Which of 10 crystals that contain silicon has a density of 4.5 g/cm³, within 0.2 g/cm³? We calculate the density with PBE in Quantum ESPRESSO, one candidate at a time.

For every candidate, the mean atomic mass is already known. It is given in the following table.

```
candidate    structure  mean atomic mass (u)
SiGe2Pb           P3m1                  95.1
CaSi              Cmcm                  34.1
AlCo2Si2         P-3m1                  40.2
ZrTiSi4           Amm2                  41.9
Si3C5            P-43m                  18.0
Pd4SiGe3          I4mm                  84.0
LiAuSi2B2        P-3m1                  46.9
SiC               Pmma                  20.0
Zr2Ti3W3Si8       Pmm2                  68.9
TiTaSi4           F222                  56.9
```

For crystals that contain silicon, a higher mean atomic mass has mostly gone together with a higher density in earlier results, and this helps us decide which candidate to try.

First, we calculate SiGe2Pb. The result is 5.8 g/cm³. Since the result is above the target, we look for a lower mean atomic mass. Pd4SiGe3, at 84.0 u, gives 8.9 g/cm³. Against the rule of thumb, Pd4SiGe3 took us further from the target. The mean atomic mass is clearly not the only factor, so the search continues. Since the result is above the target, we look for a lower mean atomic mass. CaSi, at 34.1 u, gives 2.4 g/cm³. Drawing a straight line through the previous two points, the target should be near a mean atomic mass of 50.2 u. The nearest remaining candidate is LiAuSi2B2, at 46.9 u, which gives 5.8 g/cm³. From a linear estimate, a mean atomic mass of about 42.0 u should hit the target. Of the remaining crystals, ZrTiSi4 is closest at 41.9 u, and its result is 4.5 g/cm³. This crystal is the one we were looking for, so the search ends after five runs.